# Searching crystals that contain sulfur for a target Fermi velocity

This search covers 13 crystals that contain sulfur. The goal is a Fermi velocity of 3.57 ×10⁵ m/s, within 0.10 ×10⁵ m/s. Each candidate is calculated in turn with r2SCAN+rVV10 in VASP. The crystal structures were relaxed with PBE+D3(BJ) before these calculations. The mean atomic mass is already known for each candidate. It is listed below.

| candidate | mean atomic mass (u) |
|---|---|
| VS2 (CdI2 type) | 38.35 |
| SnSeS (R3m) | 76.58 |
| TaS2 (R-3m) | 81.69 |
| InS (zinc blende) | 73.44 |
| TaS2 (R3m) | 81.69 |
| VS2 (R3m) | 38.35 |
| CoS (P4/nmm) | 45.50 |
| NbS2 (R-3m) | 52.34 |
| PdS2 (CdI2 type) | 56.85 |
| NbS2 (R3m) | 52.34 |
| TiSeS (R3m) | 52.97 |
| Ni2TeS (R3m) | 69.26 |
| NiPtS2 (R3m) | 79.47 |

Earlier results for crystals that contain sulfur show a trend. Those with a higher mean atomic mass mostly have a higher Fermi velocity. This trend guides the choice of candidates.

For TaS2 (R-3m), the first candidate, the Fermi velocity is 5.67 ×10⁵ m/s.

The result is above the target. The next candidate should have a lower mean atomic mass. That is TiSeS (R3m), at 52.97 u, which gives 1.93 ×10⁵ m/s.

The linear estimate for the mean atomic mass is about 65.56 u. Of the remaining crystals, Ni2TeS is closest, at 69.26 u. The value is 5.43 ×10⁵ m/s.

By a straight line through the last two results, the target lies near a mean atomic mass of 60.60 u. The next candidate is PdS2, with 56.85 u. It gives 4.30 ×10⁵ m/s.

The search stops with no crystal found. To fit, a crystal would need a mean atomic mass of at least 52.97 u and at most 56.85 u. This follows from the results of four runs and from the rule used to pick candidates. No remaining candidate has such a mean atomic mass. The nearest value came from PdS2, which has 4.30 ×10⁵ m/s.